The aim is to find the strain along [0001] under uniaxial stress at which NiMoP2 (P6_3/mmc) has a density of 6.62 g/cm³, within 0.01 g/cm³. Each run is a PBE calculation in the unnamed plane-wave code. Only the settings -1.2, 0, +1.2 and +2.4 % are available for runs.

Run 1, at +2.4 %: 6.57 g/cm³. The search moves to +1.2 %, because the value is too low and stretching a crystal usually lowers its density. At +1.2 % the result is 6.60 g/cm³. A linear estimate from the last two runs puts the target near +0.4 %. The next run is at 0 %, the closest setting available, and gives 6.63 g/cm³. This is within the tolerance, and the search ends after three runs.